We look for the strain along [001] under uniaxial stress that brings the mean nearest-neighbour distance of GeO2 (P4_2/mnm) to 1.8839 Å, with a tolerance of 0.0010 Å. The calculations use PET-OMat-S+D3(BJ) as implemented in UPET 0.3.1. We can run calculations at -1, 0, +1 and +2 %, and at no other settings.

Our first run is at 0 % and gives 1.8932 Å.

It is well established that stretching a crystal usually moves its atoms apart. With the current value too high, the sensible next choice is -1 %, and it yields 1.8845 Å.

This meets the tolerance, and the search ends here, having taken two runs in total.